A target ionisation energy among films that contain lanthanum

We seek a crystal among 13 films that contain lanthanum with an ionisation energy of 5.35 eV, within 0.10 eV. The ionisation energy is computed for one candidate at a time. The calculations use PBEsol in the unnamed plane-wave code.

The table gives the mean nearest-neighbour distance for each candidate. These values come from earlier calculations.

| candidate | crystal structure | film | mean nearest-neighbour distance (Å) |
|---|---|---|---|
| LaY3O6(11-20) | P3m1 | 5.6 Å | 2.181 |
| LaTaO4(100) | I-4m2 | 6.0 Å | 1.992 |
| La2MgHfSO5(11-20) | – | 11 Å, S at the surface | 2.134 |
| LaOF(0001) | R-3m | 6.7 Å | 2.410 |
| La3YO6(11-20) | P3m1 | 3.8 Å | 2.194 |
| La5Bi5S2O18(001) | – | 10 Å, S at the surface | 2.168 |
| LaYO3(10-10) | R32 | 5.2 Å | 2.186 |
| La2O3(11-20) | P-3m1 | 3.9 Å | 2.232 |
| KLaHf2O6(100) | I-42m | 5.7 Å | 2.092 |
| LaSi(010) | Pnma | 4.0 Å | 2.674 |
| LaTaSi2O8(100) | I-4m2 | 10.3 Å | 1.730 |
| La2ScInO6(010) | P2_1/c | 8.8 Å | 2.125 |
| LaRhO3(001) | Pnma | 5.4 Å | 2.063 |

The choice rests on earlier results for films that contain lanthanum. There, a larger mean nearest-neighbour distance mostly comes with a lower ionisation energy.

The first candidate is LaY3O6(11-20). Its ionisation energy comes out as 4.03 eV. The value falls short of the target. We pick a smaller mean nearest-neighbour distance. LaTaO4(100) has 1.992 Å and yields 5.33 eV. This matches the target of 5.35 eV. The crystal sought is found after two runs.